## Searching among crystals that contain tantalum for a crystal with a chosen band gap

Among 13 crystals that contain tantalum, one with a band gap of 4.995 eV within 0.200 eV is sought. The calculations use HSEsol in VASP 6.6.1, one candidate at a time. As input, the calculations used structures previously relaxed with PBE. Below, each candidate is listed with its known mean atomic mass.

```
candidate   structure  mean atomic mass (u)
TaSnS2       P6_3/mmc                 90.94
TaVO5              Pm                 44.56
ScTaPb2O6        Amm2                 73.63
LiTaO3            R3c                 47.18
ScTaPb2S6        C2/m                 83.27
KLaTaInO6        P4mm                 56.98
Cs4TaBiF12      P-3m1                 63.86
Li2TaNbO6          R3                 38.37
Ba2TaRuO6      P4/mmm                 65.27
TaNbSe5          Imma                 95.53
Sr2TaBiO6        I4/m                 66.12
ScTaAl2O7        Cmmm                 35.62
CeTaPb2O6          R3                 83.15
```

Guiding the choice is a rule from earlier results for crystals that contain tantalum: as mean atomic mass rises, band gap mostly falls.

1. For the first candidate, Cs4TaBiF12, the band gap comes out at 4.376 eV.
2. Since the result is too low, LiTaO3 is chosen next for its lower mean atomic mass of 47.18 u, and it gives 5.119 eV.

The search is complete after two runs, since this crystal meets the target.